Target: an effective hole mass of 0.154 mₑ, with a tolerance of 0.020 mₑ, from a pool of 11 crystals of space group R3m. We calculate candidates one by one with r2SCAN in VASP. Before these calculations, the structures had been relaxed with PBE. The table shows the minimum direct gap of every candidate, taken from earlier calculations.

| candidate | minimum direct gap (eV) |
|---|---|
| CdPbS2 | 1.7 |
| Cd7Se2S5 | 1.0 |
| MgZn4O5 | 1.4 |
| MgZn4S5 | 2.7 |
| B2PN | 1.5 |
| Ge2SiN4 | 2.4 |
| Al6GaSb7 | 0.9 |
| CdPbTe2 | 1.4 |
| Al2Ga5As5P2 | 1.1 |
| CdPbSe2 | 1.6 |
| Zn4CdS5 | 2.0 |

We can use what is known for crystals of space group R3m. In earlier results, those with a larger minimum direct gap mostly had a larger effective hole mass, so that is how we pick.

First up is CdPbSe2, which gives 0.773 mₑ. Too high, which points to a smaller minimum direct gap. Al6GaSb7, at 0.9 eV, gives 0.166 mₑ. The search stops with this crystal, since it is the one we were looking for.